We seek the pressure at which Ca2TiVO6 (P4/mmm) has a lattice parameter c of 7.6723 Å, to within 0.0040 Å, and determine it with CHGNet 0.3.0 calculations in the chgnet package. For this question the available settings are 0, 1.5, 3, 4.5 and 6 GPa, and the answer must be drawn from among them.

The search starts at 1.5 GPa, where the calculation gives 7.6928 Å.
It helps here to recall that pressure usually shortens the lattice parameters. The value obtained so far is too high, so the next run uses 3 GPa, on the side this indicates, and yields 7.6712 Å.
With this result inside the tolerance, the search is complete. It took two runs.